For SrCl2 (fluorite), we are looking for the biaxial strain in the (110) plane that gives a maximum zone-centre phonon frequency without LO shift of 187.9 cm⁻¹ within 0.4 cm⁻¹. Each run is a PBEsol calculation in VASP 6.6.1. Only -1, -0.5, 0, +0.5 and +1 % are open to us as settings for the runs.

We started at 0 % and got 179.9 cm⁻¹. This falls short of the target, and a single run gives no direction, so we added a run at −1 %. The result is 187.7 cm⁻¹. That is within the tolerance, so the search ends here after two runs.